# Looking through crystals that contain cadmium for the right effective electron mass

Goal: find a crystal among 8 crystals that contain cadmium with an effective electron mass of 0.09 mₑ ± 0.01 mₑ. Each candidate gets its own LDA run in CP2K 2026.2. These runs start from structures that r2SCAN had already relaxed. For each candidate, the band gap from earlier calculations is as follows.

```
candidate	structure	band gap (eV)
Cd2SeS	I2_12_12_1	0.48
CaMg2ZnCd2S6	Cm	1.81
Zn2Cd2HgS5	R3m	0.41
CdSO4	Cmcm	2.94
La2CdNiO6	R-3	1.13
Cd5SeS4	Imm2	0.58
MgCd7Se2S6	P3m1	0.54
ZnCdSe2	P-4m2	0.52
```

For crystals that contain cadmium, previous results show the effective electron mass is mostly larger where the band gap is larger. We use this to pick the next candidate.

Cd2SeS goes first and comes out at 0.05 mₑ. The result is below the target, so the next candidate should have a larger band gap. ZnCdSe2 has 0.52 eV and comes out at 0.05 mₑ. That's too low, so next is a crystal with a larger band gap: MgCd7Se2S6, at 0.54 eV. It gives 0.09 mₑ. So this crystal is the one, and no further candidates need checking.